## Biaxial strain in the (0001) plane needed for a given in-plane stress in Li2TaNbO6 (R3)

Li2TaNbO6 (R3): the biaxial strain in the (0001) plane that gives an in-plane stress of 4.1 GPa within 0.4 GPa is sought. Each run uses SevenNet-l3i5 in SevenNet 0.13.0. The grid of settings is fixed at -1.5, -0.75, +0.75 and +1.5 %, so every run has to use one of these.

The starting run, at -1.5 %, yields -4.5 GPa.

As more stretching needs more tensile stress, a value that is too low calls for a step toward +0.75 %. That run gives 2.2 GPa.

A straight line through the last two runs reaches the target near +1.39 %. Nearest available setting +1.5 % gives 4.3 GPa.

This result is close enough to 4.1 GPa, and the search ends.